Finding a target mean nearest-neighbour distance among crystals of space group Amm2

Which of 10 crystals of space group Amm2 has a mean nearest-neighbour distance of 1.7878 Å, within 0.0200 Å? I calculated the mean nearest-neighbour distance with PBEsol in VASP 6.6.1, one candidate at a time. The mean atomic mass of each candidate is already known and is listed below.

| candidate | mean atomic mass (u) |
|---|---|
| Co3PtRu2Si3 | 73.14 |
| Y4Mg2GeSb3 | 84.21 |
| ScVNi3N5 | 34.20 |
| Sr3Ca3ZnAu2Hg | 104.30 |
| CoPd5Si2Ge | 79.98 |
| Zn3Ga2Cd3 | 84.10 |
| Co3Ni3W2 | 90.07 |
| HgPb3Te3Se | 160.50 |
| Mo2Si3Ge | 58.13 |
| Ag2HgSnSe2S2 | 94.64 |

For crystals of space group Amm2, earlier results indicate that a higher mean atomic mass mostly goes with a larger mean nearest-neighbour distance, and I chose the candidates with this in mind.

I started with Co3PtRu2Si3, which gives 2.3571 Å.

Since the result is too high, the next candidate has a lower mean atomic mass. I chose ScVNi3N5 (34.20 u), which gives 1.7800 Å.

This crystal is the one I was looking for.